## A target Young's modulus among crystals of space group R3m that contain phosphorus

This search goes through 12 crystals of space group R3m that contain phosphorus to find one with a Young's modulus of 50.9 GPa, within 2.0 GPa. Candidates are calculated one by one with SevenNet-l3i5, using SevenNet 0.13.0.

From earlier calculations, the mean nearest-neighbour distance of every candidate is already known:

```
candidate	mean nearest-neighbour distance (Å)
Al3Ga2Sb2P3	2.441
Al5AsP4	2.386
Al5As3P2	2.415
Al3In2As3P2	2.478
Al8Sb3AsP4	2.455
GaInP2	2.430
Al4GaSb3P2	2.517
In4SbAs2P	2.670
GaIn4As4P	2.583
In5SbAs3P	2.672
AlIn3Bi2P2	2.694
In2SbP	2.666
```

The choice is guided by earlier results for crystals of space group R3m that contain phosphorus. In these, the crystals with a larger mean nearest-neighbour distance mostly have a lower Young's modulus.

The first candidate is Al4GaSb3P2. Its Young's modulus comes out as 65.5 GPa. Too high. Following the rule of thumb, we pick GaIn4As4P, with a larger mean nearest-neighbour distance of 2.583 Å. The result is 62.7 GPa. The result is above the target. The next choice is a crystal with a larger mean nearest-neighbour distance: In2SbP, at 2.666 Å. It gives 49.5 GPa. No further crystals need to be checked, because this result is within the tolerance. This crystal is the one that was looked for.